## Picking a crystal by its density from crystals that contain nitrogen

The task is to find, among 14 crystals that contain nitrogen, a crystal whose density is 3.53 g/cm³ within 0.30 g/cm³. I run PET-OMAD-S in UPET 0.3.1 for one candidate after another.

I list the known mean atomic mass for each candidate here.

```
candidate,mean atomic mass (u)
Al8Sb3As4N (P3m1),55.93
InB2PN2 (Cm),32.57
Sc7GaN8 (Cmmm),31.03
Zn2SiGeN4 (P2_1),35.94
TiTaCN (P4/mmm),63.71
GaInSbN (Pmm2),80.08
AlBSbN (R3m),43.39
Zr3Ti2N5 (R-3m),43.94
YSc4InN6 (Cm),38.97
In2PN (P-4m2),68.66
TaW2MoN4 (P3m1),87.58
BaCaIN (Pmm2),79.58
Al5B2N7 (R3m),18.18
Hf4Ti3N7 (C2/m),68.26
```

To pick candidates, I rely on what earlier results show for crystals that contain nitrogen: those with a higher mean atomic mass mostly have a higher density.

For Hf4Ti3N7, the first candidate, I get a density of 10.72 g/cm³. I need a lower value, so I go to a crystal with a lower mean atomic mass. For Al5B2N7, with 18.18 u, I get 3.28 g/cm³. That fits 3.53 g/cm³ within the tolerance, and the search ends after two runs.